The task is to find, among 10 sheets that contain indium, a crystal with an ionisation energy of 5.42 eV, within 0.05 eV. We calculate the ionisation energy for one candidate after another, with r2SCAN in VASP. From earlier calculations, the mean nearest-neighbour distance of each candidate is already known. The values are listed below.

| candidate | mean nearest-neighbour distance (Å) |
|---|---|
| GaInTe2 | 2.693 |
| GaIn5Te6 | 2.749 |
| Al4GaInTe3Se3 | 2.513 |
| InI | 3.182 |
| In2PbTe4 | 3.022 |
| InSiS3 | 2.244 |
| AlGa3In4Se2S6 | 2.378 |
| Al2GaIn3Te2Se4 | 2.532 |
| In2Ge2S5 | 2.613 |
| GaInCl6 | 2.400 |

The choice is guided by what earlier results show for sheets that contain indium. Within this group, a larger mean nearest-neighbour distance mostly comes with a lower ionisation energy.

The calculation for In2Ge2S5 comes first and gives 6.06 eV.

The result is above the target. We therefore choose a candidate with a larger mean nearest-neighbour distance, namely GaIn5Te6 at 2.749 Å, and obtain 5.60 eV.

We are above the target, and a crystal with a larger mean nearest-neighbour distance comes next: In2PbTe4, at 3.022 Å. Its result is 5.45 eV.

This crystal is the one we were looking for, so the search ends here.